### Screening crystals of the Cu3Au type that contain iridium for a wanted density

This search goes through 9 crystals of the Cu3Au type that contain iridium to find one with a density of 13.019 g/cm³, within 0.300 g/cm³. The density is calculated for one candidate at a time, using PET-OMat-S in UPET 0.3.1.

The table below gives the mean atomic mass of each candidate, which is known beforehand.

| candidate | mean atomic mass (u) |
|---|---|
| TiIr3 | 156.13 |
| NbIr3 | 167.39 |
| ScIr3 | 155.40 |
| HfIr3 | 188.79 |
| ZrIr3 | 166.97 |
| Ag3Ir | 128.96 |
| Co3Ir | 92.25 |
| Pt3Ir | 194.37 |
| Pd3Ir | 127.87 |

For crystals of the Cu3Au type that contain iridium, earlier results suggest that the mean atomic mass and the density tend to rise together: a higher mean atomic mass mostly means a higher density. That guides which candidate to try. The first candidate is NbIr3, and its density comes out as 18.332 g/cm³. Too high, so the next candidate should have a lower mean atomic mass. We take Co3Ir (92.25 u) and get 12.939 g/cm³. So this crystal matches within the tolerance, and the search stops here.